Electron affinity as the selection criterion among films that contain gallium

Which of 11 films that contain gallium has an electron affinity of 4.08 eV, within 0.08 eV? To answer this, PBE calculations in CP2K were run for one candidate at a time. Before these calculations, the structures were relaxed with r2SCAN. Each candidate's band gap, as obtained in earlier calculations, is given in the following table.

```
candidate,crystal structure,film,band gap (eV)
GaIn4P5(11-20),R3m,6.1 Å,0.7
AlGaIn3Sb5(11-20),R3m,4.5 Å,1.2
Li3Al2GaO6(010),C2/m,12.8 Å,3.5
Al3Ga3Sb2As4(010),Cm,12.5 Å,0.6
Sc2GaN3(100),Cmc2_1,16.1 Å,1.2
LuGaO3(11-20),R3c,8.1 Å,2.6
GaIn2Sb2As(11-20),P3m1,8.8 Å,0.8
GaAlAs2(010),Cm,10.0 Å,1.4
GaCuS2(110),I-42d,5.6 Å,1.1
YGaIn2N4(010),Cm,7.1 Å,0.9
Ga4SbAsP2(11-20),R3m,10.2 Å,0.7
```

Earlier results for films that contain gallium showed that those with a larger band gap mostly had a smaller electron affinity. This trend guided the choice of candidates.

For Sc2GaN3(100), the first candidate, the result was 1.74 eV. Below target, so the search moved to a smaller band gap: Al3Ga3Sb2As4(010) (0.6 eV) gave 4.07 eV. It matched 4.08 eV within the tolerance, which identified it as the crystal looked for. The search took two runs.